The lattice parameter a of LaScTiBiO6 (Pm) as we varied the pressure

What we set out to find was the pressure that brought the lattice parameter a of LaScTiBiO6 (Pm) to 5.0746 Å within 0.0060 Å, using PBEsol calculations in VASP. Only the settings 0, 2, 4 and 6 GPa are admissible for the calculations.

The first run, at 0 GPa, gave 5.1914 Å. At this point the value was too high. We knew that pressure usually shortens the lattice parameters, so we moved to 4 GPa, which gave 5.1099 Å.

The linear estimate from the last two runs put the target at about 5.7 GPa, so we went to 6 GPa, the nearest available setting. That gave 5.0718 Å. This result was close enough to the target of 5.0746 Å, and the search ended after three runs.

To keep track, we put all of those runs into one table, in the order we ran them.

| pressure (GPa) | a (Å) |
|---|---|
| 0 | 5.1914 |
| 4 | 5.1099 |
| 6 | 5.0718 |